Which of 11 crystals that contain hafnium has a density of 8.788 g/cm³, within 0.300 g/cm³? Candidates are calculated one by one with SevenNet-0 in SevenNet.

Each candidate comes with a known mean atomic mass, as follows:

```json
[
  {"candidate": "HfMnW", "structure": "Imma", "mean atomic mass (u)": 139.1},
  {"candidate": "HfWO4", "structure": "P4/mmm", "mean atomic mass (u)": 71.1},
  {"candidate": "BaNaHfBiO6", "structure": "P4/nmm", "mean atomic mass (u)": 64.4},
  {"candidate": "HfSiO4", "structure": "C222_1", "mean atomic mass (u)": 45.1},
  {"candidate": "Ba3Zr2HfO9", "structure": "P4/mmm", "mean atomic mass (u)": 61.1},
  {"candidate": "Zr2HfPb3O9", "structure": "Cmmm", "mean atomic mass (u)": 75.1},
  {"candidate": "HfS", "structure": "WC type", "mean atomic mass (u)": 105.3},
  {"candidate": "HfTaNb2C4", "structure": "P-6m2", "mean atomic mass (u)": 74.2},
  {"candidate": "ZrHf2TiS8", "structure": "I-42m", "mean atomic mass (u)": 62.7},
  {"candidate": "HfCo2", "structure": "cubic Laves", "mean atomic mass (u)": 98.8},
  {"candidate": "Hf3SiO8", "structure": "I-42m", "mean atomic mass (u)": 57.6}
]
```

For crystals that contain hafnium, a higher mean atomic mass has mostly come with a higher density in earlier results, and the choice uses this. HfMnW comes first, with a density of 14.008 g/cm³. Above target, so HfCo2 is chosen for its lower mean atomic mass of 98.8 u. It yields 12.073 g/cm³. Too high. A crystal with a lower mean atomic mass comes next: HfWO4, at 71.1 u. It gives 10.808 g/cm³. The last result is above the target, so the search moves to a lower mean atomic mass. Hf3SiO8, with 57.6 u, gives 8.965 g/cm³. With this result, the crystal sought is identified.